Searching point defects in crystals that contain oxygen for a target change in volume per atom

The target is a change in volume per atom of 3.72 %, within 0.20 %. There are 11 point defects in crystals that contain oxygen to choose from. Candidates are calculated one by one, using BEEF-vdW in VASP.

For each candidate, the distance to the site's neighbours has already been calculated. The values are collected below.

| candidate | crystal structure | defect | mean distance to neighbours (Å) |
|---|---|---|---|
| ZnO | wurtzite | Te-doped, cell of 36 atoms | 2.3684 |
| SiO2 | P3_221 | Pd-doped, cell of 54 atoms | 1.9385 |
| HfO2 | Pca2_1 | 6.25% Y | 2.2946 |
| LiTaO3 | R3c | 12.5% Ga | 2.0083 |
| SrRu2O6 | P-31m | P-doped, cell of 27 atoms | 1.9440 |
| SnO2 | Pbcn | H-doped, cell of 24 atoms | 2.2242 |
| Ba3SiO5 | I4/mcm | Se-doped, cell of 36 atoms | 2.2534 |
| TiO2 | I4_1/amd | Ge-doped, cell of 54 atoms | 1.9273 |
| ZnSiO3 | R-3 | In-doped, cell of 40 atoms | 2.1329 |
| IrO2 | P4_2/mnm | Ca-doped, cell of 24 atoms | 2.1917 |
| SrTiO3 | I4/mcm | Ag-doped, cell of 40 atoms | 2.0882 |

The choice is guided by earlier results. In point defects in crystals that contain oxygen, the distance to the site's neighbours and the change in volume per atom mostly rise together. A larger distance to the site's neighbours points to a larger change in volume per atom.

Se-doped Ba3SiO5 is calculated first. The result is 6.07 %. Too high. The next candidate needs a smaller distance to the site's neighbours. That is Ag-doped SrTiO3, at 2.0882 Å. Its result is 1.49 %. A linear estimate from the last two results gives a distance to the site's neighbours of about 2.1686 Å. Ca-doped IrO2 is nearest among those left. Its distance to the site's neighbours is 2.1917 Å, and it gives 3.85 %. This crystal meets the target of 3.72 %. The search is complete.